Among 13 crystals with the Heusler structure, the one with a linear thermal expansion coefficient at 300 K of 17.04 ×10⁻⁶/K, within 0.30 ×10⁻⁶/K, was sought by calculating one candidate after another with PET-OMAD-S in UPET. Previous calculations supply the bulk modulus for all candidates, listed in the table that follows.

| candidate | bulk modulus (GPa) |
|---|---|
| YAlAg2 | 86.6 |
| ScGaPd2 | 134.3 |
| Al2CoCu | 153.5 |
| TiInAg2 | 108.7 |
| HfAlPd2 | 158.1 |
| Li2MgIn | 32.0 |
| MgScAg2 | 76.0 |
| ScGaNi2 | 138.3 |
| Y2TlAg | 64.2 |
| LiCu2Si | 108.3 |
| AlRu2W | 259.4 |
| LiPd2Sn | 116.0 |
| Mg2AgRh | 94.1 |

Earlier results for crystals with the Heusler structure show that those with a higher bulk modulus mostly have a smaller linear thermal expansion coefficient at 300 K, and this guided the choice of candidates. For ScGaNi2, the first candidate, the calculated linear thermal expansion coefficient at 300 K is 14.63 ×10⁻⁶/K. As the result falls short of the target, TiInAg2, with a lower bulk modulus of 108.7 GPa, is calculated next and gives 16.83 ×10⁻⁶/K. At 16.83 ×10⁻⁶/K, the result for TiInAg2 meets the target of 17.04 ×10⁻⁶/K, which ends the search after two runs.